### Volume per atom of SnBi4Te7 (P-3m1) as a function of biaxial strain in the (0001) plane

The volume per atom of SnBi4Te7 (P-3m1) was to be brought to 32.20 Å³, within 0.05 Å³, by choice of the biaxial strain in the (0001) plane. The runs used LDA in CP2K. No runs were possible between or beyond the listed settings, which were -1.5, -0.75, 0, +0.75 and +1.5 %.

A first run at +1.5 % gave 33.09 Å³. The result up to this point was too high, and stretching a crystal usually gives it more volume. The search therefore went on with +0.75 %, which gave 32.86 Å³. A linear estimate from the last two runs put the target at about -1.40 %. The run was made at -1.5 %, the nearest available, and gave 32.19 Å³. That met the target of 32.20 Å³ within the tolerance, so the search stopped.